Question: which of 10 films with (0001) faces has an electron affinity of 5.160 eV, within 0.100 eV? The electron affinity is calculated for one candidate at a time, with LDA in GPAW. Listed here: mean nearest-neighbour distance for every candidate, taken from earlier calculations.

```
candidate     crystal structure   film  mean nearest-neighbour distance (Å)
Na3Bi(0001)            P6_3/mmc  9.6 Å                                 3.07
GeS2(0001)               P3_221  9.2 Å                                 2.17
KMo3S3(0001)             P6_3/m  8.8 Å                                 2.50
Ge3N4(0001)              P6_3/m  6.1 Å                                 1.78
GeO2(0001)               P3_121  5.6 Å                                 1.71
Bi(0001)                   R-3m  3.8 Å                                 3.05
Te(0001)                 P3_121  6.0 Å                                 3.00
Ga2O3(0001)                R-3c  9.0 Å                                 1.89
In2S3(0001)                R-3c  5.8 Å                                 2.43
LuOF(0001)                 R-3m  6.2 Å                                 2.21
```

Guide for the choice: in earlier results for films with (0001) faces, a larger mean nearest-neighbour distance mostly comes with a smaller electron affinity.

The first calculation, for Te(0001), gives 5.043 eV. To bring the value up, In2S3(0001) is chosen (mean nearest-neighbour distance 2.43 Å, smaller). Result: 4.821 eV. Contrary to the guide, In2S3(0001) gives a result further from the target. The search goes on with the mean nearest-neighbour distance as a rough pointer only. To bring the value up, LuOF(0001) is chosen (mean nearest-neighbour distance 2.21 Å, smaller). Result: 2.340 eV. The result for LuOF(0001) moved away from the target, against the rule of thumb. So the mean nearest-neighbour distance is not all that counts. To bring the value up, Ge3N4(0001) is chosen (mean nearest-neighbour distance 1.78 Å, smaller). Result: 5.212 eV. Close enough to 5.160 eV, so this crystal is the answer. Stopped after four runs.